This section searches 13 crystals of space group P3m1 for a maximum zone-centre phonon frequency without LO shift of 245.28 cm⁻¹ within 20.00 cm⁻¹. Each candidate is calculated in turn with PET-OMat-S in UPET.

Previous calculations already determine the volume per atom for every candidate, which the table summarises.

| candidate | volume per atom (Å³) |
|---|---|
| Ti3Ta5C4 | 13.510 |
| Hf5TaC4 | 14.963 |
| NiPtRh2 | 13.861 |
| CdGeAsN | 20.184 |
| Al3CoNiIr | 12.624 |
| Cd6Te2SeS3 | 29.996 |
| Al3SbP2 | 23.659 |
| Ca3SiSe | 29.049 |
| Ge7C | 20.881 |
| Mg4SiSn3N8 | 13.506 |
| Si5Pb | 23.351 |
| MgCd5Te3Se3 | 32.581 |
| Zn6TeS5 | 21.631 |

Earlier results establish a rule that holds for crystals of space group P3m1: as the volume per atom rises, the maximum zone-centre phonon frequency without LO shift mostly falls. This rule steers the search.

The search starts at Si5Pb, whose maximum zone-centre phonon frequency without LO shift is 468.30 cm⁻¹. The value exceeds the target, so we move to Cd6Te2SeS3, whose volume per atom of 29.996 Å³ is larger. It gives 270.39 cm⁻¹. A straight line through the last two results crosses the target at a volume per atom near 30.839 Å³. We therefore calculate MgCd5Te3Se3, whose volume per atom of 32.581 Å³ is closest, and get 244.70 cm⁻¹. With this value within the tolerance, the search has found its crystal after three runs.